### Searching crystals of space group C2 for one with the wanted effective electron mass

Here is how I searched 13 crystals of space group C2 for an effective electron mass of 0.66 mₑ, to within 0.02 mₑ. Each candidate was calculated separately with PBEsol in GPAW 26.7.0. Earlier calculations give the minimum direct gap for each candidate, as follows:

| candidate | minimum direct gap (eV) |
|---|---|
| Na6HS2Cl | 2.65 |
| ZrSiO4 | 5.00 |
| CdPb2Te3 | 0.96 |
| ZnHg2Te3 | 0.72 |
| SiGeSn2Se4S4 | 1.66 |
| Zr2Se3S | 1.68 |
| MgZn5O6 | 1.00 |
| ZnCd2S3 | 1.24 |
| Zn2BeHgTe4 | 0.97 |
| ZrSi3O8 | 5.27 |
| Ge2CO6 | 3.82 |
| Zn6Te5Se | 1.13 |
| K2Hg3Sn2S8 | 1.85 |

For crystals of space group C2, previous results suggest that a larger minimum direct gap tends to mean a larger effective electron mass, and I picked candidates accordingly.

The first crystal I calculated was ZnCd2S3, which gave 0.13 mₑ.

As the last result was too low, the search moved to a larger minimum direct gap and took Ge2CO6 (3.82 eV), giving 0.52 mₑ.

From a linear estimate based on the last two results, the target should be near a minimum direct gap of 4.75 eV. The closest remaining candidate is ZrSiO4, at 5.00 eV, which gave 0.67 mₑ.

That makes this the crystal I was after, matching 0.66 mₑ closely enough.